**Searching crystals of space group Pc for a given formation energy**

The task is to pick from 12 crystals of space group Pc the one whose formation energy comes within 0.080 eV/atom of -0.662 eV/atom. Calculations with r2SCAN in GPAW 26.7.0 are run for one candidate at a time. We begin with the mean atomic mass, already known for each candidate and collected in the table.

```
candidate	mean atomic mass (u)
ZrWTe4	130.9
TaNbN2	75.5
Zn2GeSnN4	47.3
ZrWS4	67.2
SiGeO4	27.5
ZnAg2SiO4	46.7
Cd3HgSe4	106.7
HfVO4	48.9
Li2MgSnSe3S	53.2
ZrWSe4	98.5
TiSeS	53.0
Li2ZnSnS4	40.8
```

The search is guided by a trend seen in earlier results for crystals of space group Pc. In these, the ones with a higher mean atomic mass mostly have a higher formation energy as well.

Beginning with TaNbN2, we find -1.302 eV/atom.

This is too low, so we turn to a crystal with a higher mean atomic mass: ZrWSe4, whose mean atomic mass is 98.5 u. It gives -0.691 eV/atom.

With this result the search ends, since the crystal matches the target of -0.662 eV/atom.